Here the search runs over 8 crystals of space group P2/m. The aim is a minimum direct gap of 4.944 eV, within 0.200 eV, and each candidate is calculated separately with HSE06@PBE in GPAW 26.7.0. A word on the structures: they were relaxed with PBEsol before the calculations reported here.

The following table lists the known mean atomic mass of every candidate.

```
candidate   mean atomic mass (u)
Si3SnO8                       28
Nb2O5                         38
NaLaMg4P4                     38
NaLaMg4Bi4                   110
TaSbO5                        55
NaLaMg4Sb4                    75
NaMgHCl2                      24
NaLaMg4As4                    56
```

Among crystals of space group P2/m, a higher mean atomic mass has mostly gone together with a smaller minimum direct gap in earlier results, and the search makes use of this. The search starts with Nb2O5. Its minimum direct gap is 4.276 eV. The value falls short, so we pick Si3SnO8, whose mean atomic mass is lower at 28 u. It yields 4.994 eV. This crystal satisfies the search, which ends here after two runs.